Screening nitrogen-doped crystals for a specified gap between filled and empty levels

To find which of 10 nitrogen-doped crystals reaches a gap between filled and empty levels of 0.84 eV within 0.03 eV, the gap between filled and empty levels is calculated for one candidate after another with PBEsol in the unnamed plane-wave code.

Earlier calculations give the change in volume per atom of each candidate:

```
candidate  crystal structure                     defect  change in volume (%)
AlHO2                   Pa-3  N-doped, cell of 32 atoms                  1.18
Ba2ZrSnO6             P4/mmm  N-doped, cell of 40 atoms                  0.56
BaZrO3              P6_3/mmc  N-doped, cell of 30 atoms                 -0.08
Sr2TaGaO6               I4/m  N-doped, cell of 30 atoms                  0.73
AlGa7As8                  Pm  N-doped, cell of 32 atoms                 -4.03
MgTa2O6               Pmn2_1  N-doped, cell of 36 atoms                  0.64
AgSbS                   Pnma  N-doped, cell of 24 atoms                 -3.83
LuScSi2O7                 C2  N-doped, cell of 33 atoms                  0.54
SnTe               rock salt  N-doped, cell of 32 atoms                 -1.45
SrRu2O6                P-31m  N-doped, cell of 27 atoms                  0.07
```

For nitrogen-doped crystals, previous results link a larger change in volume per atom to a larger gap between filled and empty levels in most cases, which informs the next choice.

Run 1 is N-doped SrRu2O6. Its gap between filled and empty levels is 0.00 eV. The value is below the target, so N-doped AlHO2 comes next. Its change in volume per atom, 1.18 %, is larger, and its result is 0.84 eV. This is the crystal sought, and the search ends.